The task is to find the biaxial strain in the (001) plane at which CdGeP2 (I-42d) has a minimum direct gap of 1.548 eV, to within 0.020 eV. The calculations use M06-SX in VASP 6.6.1. These calculations start from structures relaxed with HSE06. The choice of settings is limited to 0, +1.5, +3 and +4.5 %.

The search begins at 0 %, with a result of 1.832 eV. The first result, taken at an end of the range, was too high. This leaves only one direction open. Running with +1.5 % gives 1.691 eV. Fitting a straight line to the last two results puts the target near +3.0 %. The run at +3 %, the nearest setting, gives 1.550 eV. The deviation from the target of 1.548 eV is within the tolerance, so no further runs are needed.